Search over pressure for a target band gap in BaO (rock salt)

At which pressure does the band gap of BaO (rock salt) come to 2.24 eV, within 0.01 eV? Calculations with r2SCAN in VASP give the answer. Calculations are available only at the following settings: 0, 1.5, 3 and 6 GPa.

At 1.5 GPa, the first run gives 2.31 eV. The result is above the target. A single run does not tell us the direction, so a second one follows at 6 GPa, giving 2.12 eV. Drawing a straight line through the last two results, we expect the target at about 3.2 GPa. The run at 3 GPa, the nearest setting we can use, gives 2.24 eV. The result lies within the tolerance, and no further runs are needed.